### A target Fermi velocity sought within crystals of space group R-3m

The question addressed here is which of 13 crystals of space group R-3m reaches a Fermi velocity of 9.889 ×10⁵ m/s, with a tolerance of 0.400 ×10⁵ m/s. It is answered by calculating the Fermi velocity with LDA in CP2K, candidate by candidate.

Earlier calculations provide the mean nearest-neighbour distance for every candidate, as given in the following table.

| candidate | mean nearest-neighbour distance (Å) |
|---|---|
| Ga2PN | 2.2712 |
| CoNiO2 | 1.8014 |
| GaInP2 | 2.5864 |
| MgIn | 3.0329 |
| VS2 | 2.3094 |
| Cd2TeSe | 2.8600 |
| CuBiSe2 | 2.6987 |
| InTl | 3.3161 |
| GaInTe2 | 2.9562 |
| InHg | 2.9786 |
| ZnGeSe2 | 2.6624 |
| CuS2 | 2.3097 |
| NiHgO2 | 2.1148 |

In earlier results for crystals of space group R-3m, those with a larger mean nearest-neighbour distance have, for the most part, a higher Fermi velocity. The selection of candidates takes this into account.

The first candidate is NiHgO2, whose Fermi velocity comes out as 3.133 ×10⁵ m/s. This lies below the target. With its larger mean nearest-neighbour distance of 2.8600 Å, Cd2TeSe is calculated next and gives 4.968 ×10⁵ m/s. With the value too low, InTl is chosen next for its larger mean nearest-neighbour distance of 3.3161 Å. The calculation returns 12.358 ×10⁵ m/s. Linear estimation from the two latest results points to a mean nearest-neighbour distance near 3.1637 Å. The remaining candidate closest to this is MgIn (3.0329 Å), for which the result is 12.440 ×10⁵ m/s. Contrary to expectation, MgIn gives a value further from the target. The mean nearest-neighbour distance is evidently not the only factor, and the search proceeds. With the value too high, GaInTe2 is chosen next for its smaller mean nearest-neighbour distance of 2.9562 Å. The calculation returns 9.638 ×10⁵ m/s. This crystal therefore meets the target of 9.889 ×10⁵ m/s within the tolerance and is the one sought.